**A target volume per atom among crystals that contain lithium**

I look for a volume per atom of 17.837 Å³, within 0.500 Å³, among 17 crystals that contain lithium. The calculations are done with PBE in SIESTA, one crystal at a time. I already know the mean atomic mass of all candidates. Here it is:

\begin{tabular}{lrr}
\hline
candidate & structure & mean atomic mass (u) \\
\hline
NaLiP2F12 & R-3m & 20.0 \\
LiC & Immm & 9.5 \\
Li2CdPb & Heusler & 83.4 \\
Li3GaN2 & I4\_1/amd & 19.8 \\
Cs2NaLiH4O4 & Cm & 30.3 \\
Li4Zn2SnPb & R-3m & 60.6 \\
Na3LiF4 & Pm-3m & 19.0 \\
Li3Ni3CuO8 & R-3m & 25.9 \\
Li2AgSb & F-43m & 60.9 \\
LiNbO3 & R3m & 29.6 \\
LiGaO2 & R-3m & 27.2 \\
NaLiTa2O4 & P-3m1 & 57.0 \\
Li2LaSn & Heusler & 67.9 \\
LiCu2Ag2Cl5 & Cm & 52.7 \\
LiNiPO4 & R-3 & 22.9 \\
CaLiLaHf3O9 & P3m1 & 57.7 \\
Li2Zn & I4/mmm & 26.4 \\
\hline
\end{tabular}

Within crystals that contain lithium, earlier results point to a trend: the mean atomic mass and the volume per atom mostly increase together. I choose the next candidate with this in mind.

For Li2LaSn, the first candidate, I find 22.012 Å³.

Since the value lies above the target, I choose a crystal with a lower mean atomic mass. This is LiCu2Ag2Cl5 (52.7 u), which gives 21.831 Å³.

The result is too high. The next candidate should have a lower mean atomic mass, so I take Cs2NaLiH4O4, with 30.3 u, and obtain 17.579 Å³.

That is within the tolerance, so this is the crystal I was looking for.